Dependence of the volume per atom of B2TeS2 (I4_1md) on pressure

The question addressed was at what pressure the volume per atom of B2TeS2 (I4_1md) would be 15.79 Å³, with a tolerance of 0.04 Å³. It was answered by a series of PBEsol calculations in CP2K 2026.2. Runs were possible only at the following settings: 0, 1.5, 3 and 4.5 GPa.

A first calculation was carried out at 0 GPa and gave 16.66 Å³. The current value was too high, and because pressure lowers the volume per atom, the search turned to the side this implied. At 3 GPa the result was 16.04 Å³. A linear estimate put the target at approximately 4.2 GPa. The closest setting that could be used was 4.5 GPa, where the result was 15.77 Å³. The value was within the tolerance, so the search concluded after three runs.

The following table records every run in the sequence in which it was carried out.

| pressure (GPa) | volume per atom (Å³) |
|---|---|
| 0 | 16.66 |
| 3 | 16.04 |
| 4.5 | 15.77 |